### Searching crystals that contain aluminium for a wanted longitudinal speed of sound

Using PBE in VASP 6.6.1, we calculate the longitudinal speed of sound of 12 crystals that contain aluminium one by one until we find a longitudinal speed of sound of 9.2 km/s within 0.2 km/s.

Previous calculations have already given the mean nearest-neighbour distance of all candidates, summarised below.

| candidate | mean nearest-neighbour distance (Å) |
|---|---|
| AlIn3As3P (Pm) | 2.54 |
| Al3SbAs2 (Imm2) | 2.52 |
| Al2GaInSb4 (Pmm2) | 2.71 |
| AlGaInAs3 (P3m1) | 2.52 |
| VAlO4 (Cmmm) | 1.88 |
| Al2O3 (R-3c) | 1.87 |
| AlNi (P4/mmm) | 2.51 |
| Al4GaAsP4 (Cm) | 2.39 |
| AlFe2W (I4/mmm) | 2.54 |
| Al8AsP7 (Cm) | 2.39 |
| Y2ScAlN4 (R3m) | 2.29 |
| YScAl2O6 (P-3m1) | 1.94 |

Among crystals that contain aluminium, a larger mean nearest-neighbour distance has so far mostly gone with a lower longitudinal speed of sound. This guides the choice of the next candidate.

Our first candidate, Al4GaAsP4, gives 6.9 km/s.

As the value falls short of the target, the next candidate is chosen with a smaller mean nearest-neighbour distance. This is YScAl2O6 (1.94 Å), which yields 8.5 km/s.

With the value too low, the next choice is Al2O3, which has a smaller mean nearest-neighbour distance of 1.87 Å and gives 10.5 km/s.

The linear estimate through the last two points is a mean nearest-neighbour distance of about 1.92 Å. We calculate VAlO4, whose mean nearest-neighbour distance of 1.88 Å is closest, and get 9.3 km/s.

With 9.3 km/s, VAlO4 is close enough to 9.2 km/s. The search took four runs.